For 9 crystals of space group Cc, the shear modulus is computed one by one with MACE-MPA-0 using MACE, until a value of 76.8 GPa within 2.0 GPa is found. In the following table, the mean nearest-neighbour distance known from earlier calculations is shown for each candidate.

| candidate | mean nearest-neighbour distance (Å) |
|---|---|
| YMg2NbO6 | 1.99 |
| GaSbSe3 | 2.48 |
| Hf2SiN4 | 1.87 |
| Ca2MgSe3 | 2.69 |
| Ca2MgS3 | 2.57 |
| MnAgAsS3 | 2.36 |
| Ca2MgTe3 | 2.91 |
| Ni3PdGe4 | 2.40 |
| YNbZn2O6 | 1.98 |

In earlier results for crystals of space group Cc, the mean nearest-neighbour distance and the shear modulus mostly change in opposite directions: a larger mean nearest-neighbour distance is accompanied by a lower shear modulus. The choice of candidates follows this trend.

1. The search is begun with MnAgAsS3, for which 11.4 GPa is obtained.
2. The value falls short of the target. Next, YNbZn2O6 is chosen for its smaller mean nearest-neighbour distance (1.98 Å), and 27.8 GPa is obtained.
3. Since the result is too low, a smaller mean nearest-neighbour distance is required. The candidate Hf2SiN4 (1.87 Å) gives 77.9 GPa.

The crystal looked for is thus identified, its result matching the target of 76.8 GPa.